**Search over share of Cl replaced by F for a set formation energy in Cs2InAgCl6 (Fm-3m)**

This brief seeks the share of Cl replaced by F that brings the formation energy of Cs2InAgCl6 (Fm-3m) to −1.97 eV/atom within 0.05 eV/atom, using r2SCAN in VASP 6.6.1. Runs can be performed only at 0, 33.3, 66.7, 83.3 and 100 %.

First run: −2.27 eV/atom at 66.7 %. As the value is too low and the direction is not yet known, the next run is at 83.3 %. It yields −2.45 eV/atom. From the last two runs, a linear estimate places the target at roughly 39 %. The run at 33.3 %, the nearest setting, yields −1.97 eV/atom. This meets the target: −1.97 eV/atom at 33.3 %, after three runs.